A target in-plane stress of 1.221 GPa, with a tolerance of 0.100 GPa, is set for Si2GeSnO8 (C2). The required biaxial strain in the (001) plane is located by calculations with PBE in the unnamed plane-wave code. Runs are possible only at the following settings: -3, -1.5, +1.5 and +3 %.

The initial calculation is performed at +1.5 % and yields 0.590 GPa.

The value obtained so far is too low. Since more stretching needs more tensile stress, +3 % was run next, and 1.166 GPa was obtained. This lies within the tolerance of the target, and the search is stopped here.